We searched for the biaxial strain in the (0001) plane that brings the strain normal to the plane of BeSe (wurtzite) to 1.0 % within 0.1 %, using r2SCAN in GPAW. The calculations are limited to -3, -1.5, +1.5 and +3 %.

At +3 %, the starting value is −1.0 %. So far the result is too low, and a crystal that is stretched in a plane usually gets thinner across it. The search therefore moves to +1.5 %, with −0.5 %.

A straight line through the last two runs reaches the target near −3.0 %. The nearest available setting, −3 %, gives 1.0 %. That is within tolerance, so no further run is needed. The search took three runs.